Among 11 films that contain cadmium, one with an ionisation energy of 5.23 eV, within 0.04 eV, is wanted. The calculations are done with PBE in Quantum ESPRESSO, candidate by candidate. We start from the band gap of each candidate, which earlier calculations have already provided:

| candidate | crystal structure | film | band gap (eV) |
|---|---|---|---|
| MnCdSe2(11-20) | R3m | 4.3 Å | 0.717 |
| Cd2HgSeS2(11-20) | P3m1 | 6.4 Å | 1.306 |
| Cd3Te2Se(010) | Imm2 | 6.9 Å | 1.461 |
| ZnCdTe2(11-20) | P3m1 | 9.0 Å | 1.712 |
| ZnCdBrN(11-20) | R3m | 3.5 Å | 0.374 |
| Zn4CdS5(100) | I-4m2 | 3.9 Å | 2.411 |
| Mg4CdS5(11-20) | R3m | 6.1 Å | 2.643 |
| MgCd4Se5(11-20) | R3m | 6.5 Å | 1.620 |
| ZnCd2Hg2Te5(11-20) | R3m | 6.9 Å | 1.097 |
| ZnCdO2(010) | Pmc2_1 | 18.2 Å | 0.345 |
| Cd4HgS5(11-20) | R3m | 6.3 Å | 1.487 |

Earlier results for films that contain cadmium show that those with a larger band gap mostly have a higher ionisation energy. We use this to guide the choice of the next candidate. For Zn4CdS5(100), the first candidate, the calculated ionisation energy is 5.94 eV. Since the result is above the target, we look for a smaller band gap. Cd2HgSeS2(11-20), at 1.306 eV, gives 5.73 eV. Too high. The next choice is ZnCdBrN(11-20), with a smaller band gap of 0.374 eV, and it yields 4.53 eV. Drawing a straight line through the previous two points, the target should be near a band gap of 0.918 eV. The nearest remaining candidate is ZnCd2Hg2Te5(11-20), at 1.097 eV, which gives 5.14 eV. After four runs, the search ends without a match. From the results so far and the rule that guided the search, the crystal we are looking for should have a band gap between 1.097 eV and 1.306 eV. However, none of the untried candidates falls in that range. The closest result was that of ZnCd2Hg2Te5(11-20), at 5.14 eV.